Which of 11 crystals of space group R3m that contain selenium has an elastic constant C33 of 91.6 GPa, within 2.0 GPa? We calculated the elastic constant C33 one candidate at a time with PET-OMAD-S in UPET.

Earlier calculations provide the formation energy for the candidates, as summarised in the table.

```
candidate,formation energy (eV/atom)
Zn4TeSeS2,-0.637
MgSnTeSe,-0.668
Cd2Hg3Se2S3,-0.353
Cd8TeSe4S3,-0.550
ScSbSe3,-0.486
Cd2SeS,-0.592
HgSnTeSe,-0.235
Pb4TeSeS2,-0.489
MgZnSe2,-0.925
Be3CdSe3S,-0.724
Cd8Te3Se4S,-0.482
```

Among crystals of space group R3m that contain selenium, a higher formation energy has mostly gone with a lower elastic constant C33 in earlier results, and this guides which candidate to try.

For HgSnTeSe, the first candidate, the elastic constant C33 is 65.5 GPa. As this falls short of the target, we moved to Cd2Hg3Se2S3, a crystal with a lower formation energy (−0.353 eV/atom), which gives 86.6 GPa. Too low, so a lower formation energy was needed next. ScSbSe3, with a formation energy of −0.486 eV/atom, yields 30.8 GPa. With ScSbSe3 the value moved the wrong way, so the formation energy is not the only factor at work, and we carried on with the remaining candidates. Since the result is too low, we chose MgZnSe2, whose formation energy is lower at −0.925 eV/atom, and obtained 92.4 GPa. The result falls within the tolerance, so this is the crystal the search was looking for.